# Crystals of space group P2_1/m that contain selenium: selection by band gap

Search across 12 crystals of space group P2_1/m that contain selenium. Target band gap: 0.4 eV ± 0.1 eV. Each candidate is run with HSE06@PBE in GPAW. These calculations start from structures relaxed with PBE+D3(BJ). Available beforehand: mean atomic mass for every candidate.

| candidate | mean atomic mass (u) |
|---|---|
| Mo2SeS3 | 61.18 |
| Al2SeS | 41.25 |
| HfSeS | 96.51 |
| BiSbTe2Se | 132.98 |
| W2Se3S | 106.11 |
| GaIn3Se4 | 91.26 |
| As2SeSBr2 | 70.11 |
| ZrSeS | 67.42 |
| ZrHfSe4 | 97.60 |
| Ga2SeS | 62.62 |
| Mo2Se3S | 76.81 |
| As2SeSCl2 | 55.30 |

Earlier results on crystals of space group P2_1/m that contain selenium show a trend: where mean atomic mass is higher, band gap is mostly smaller. Candidates are chosen with this in mind. First candidate: Mo2Se3S. Band gap: 1.1 eV. Result too high. Next candidate W2Se3S, mean atomic mass 106.11 u, higher than before. Result 1.3 eV. The result for W2Se3S moved away from the target, against the rule of thumb. Mean atomic mass is not all that counts. Result too high. Next candidate BiSbTe2Se, mean atomic mass 132.98 u, higher than before. Result 0.4 eV. This crystal is the one the search was looking for.